Here is how I found the biaxial strain in the (100) plane at which TiNbV2O8 (Cmmm) has a volume per atom of 10.930 Å³, to within 0.030 Å³. All runs were done with MACE-MPA-0 in MACE. The settings open to us are -1.2, 0, +1.2 and +2.4 %, and no other values can be run.

At 0 %, the first calculation came out at 11.109 Å³. Since the value was too high and stretching a crystal usually gives it more volume, the sensible next step was -1.2 %. It gave 10.913 Å³. Since this lies within the tolerance, the search was complete after two runs.